# Finding the isotropic strain that gives AlN (wurtzite) the pressure I want

The aim is to locate the isotropic strain for which the pressure of AlN (wurtzite) comes to 8 GPa within 1 GPa, using PBE in the unnamed code. Only -3, -2.4, -1.8, -1.2 and -0.6 % are available as settings for the runs.

At -2.4 %, the first result is 16 GPa.

At this point the result is too high. We know that compressing the lattice raises the pressure, so the search moves to -1.2 %, and that run gives 8 GPa.

That is within the tolerance of the target, so the search stops here.